## Which of the crystals that contain nitrogen has the wanted minimum direct gap

Among 10 crystals that contain nitrogen, which one reaches a minimum direct gap of 3.646 eV, to within 0.100 eV? Candidates are calculated one by one with LDA in CP2K. These calculations start from structures relaxed earlier with PBEsol.

The mean atomic mass of each candidate is already known and is listed below.

```
candidate         mean atomic mass (u)
Al3Ga2BN6 (P31m)                 26.27
Al2Ga3InN6 (Cm)                  38.50
YScN2 (R3m)                      40.47
Al4GaInN6 (P3m1)                 31.38
GaInN2 (P3m1)                    53.14
ScAl2B2N5 (R3m)                  19.06
Zn2GaPN4 (I-4)                   35.94
AlGaIn2N4 (P3m1)                 47.80
Si3Ge3N8 (Pm)                    29.59
NaSnN (P6_3mc)                   51.90
```

Among crystals that contain nitrogen, the mean atomic mass and the minimum direct gap have mostly moved in opposite directions in earlier results: where the mean atomic mass is higher, the minimum direct gap is usually smaller. The search uses this as a guide. Zn2GaPN4 is calculated first and gives 3.056 eV. The result is below the target. I turn to a crystal with a lower mean atomic mass, Si3Ge3N8 (29.59 u), which gives 3.648 eV. That matches the target of 3.646 eV, and the search stops after two runs.